**On the biaxial strain in the (0001) plane required for a given density in BaTiO3 (R3m)**

At which biaxial strain in the (0001) plane does the density of BaTiO3 (R3m) reach 5.725 g/cm³, within 0.020 g/cm³? This was determined by PET-MAD-S 1.6+D3(BJ) calculations in UPET. The available settings are limited to 0, +1, +2 and +3 %.

A first calculation at 0 % gives a value of 6.027 g/cm³. The result up to this point is too high. Given that stretching a crystal usually lowers its density, the setting +2 % is taken next, and it gives 5.822 g/cm³. The last two runs, joined by a straight line, point to approximately +2.9 %. At +3 %, the closest available setting, the value is 5.721 g/cm³. The tolerance is satisfied with this run, which concludes the search after three runs.

For reference, the runs are summarised below in the order of their execution.

| strain (%) | density (g/cm³) |
|---|---|
| 0 | 6.027 |
| 2 | 5.822 |
| 3 | 5.721 |